We have 13 crystals of space group I-4m2 and want one whose band gap is 5.07 eV, give or take 0.20 eV. The band gap is calculated with MS2 in GPAW, one candidate at a time. For the geometry, we relied on structures relaxed earlier with PBE.

Here is the mean atomic mass of each candidate, which we already know:

```
candidate    mean atomic mass (u)
GeBiSbS4                       76
Zr2TiSiO8                      32
CsRb2KI2Br2                    95
GeBiSbTe4                     131
AlGa2SbAs2                     73
SnBi2Te4                      150
Be2HgTe2Se                     92
ZrHfTiSiO8                     39
ZrHfSi2O8                      38
ZrHfSiGeO8                     42
GeBiSbSe4                     103
HfTiO4                         48
Cd2HgTe2Se                    127
```

For crystals of space group I-4m2, past results suggest that a smaller band gap usually comes with a higher mean atomic mass. We pick candidates with that in mind. We began with SnBi2Te4, whose band gap comes out at 0.00 eV. The value is too low, so we went for ZrHfSiGeO8, which has a lower mean atomic mass of 42 u. It gives 4.99 eV. So this is the crystal we were looking for, and the search ends after two runs.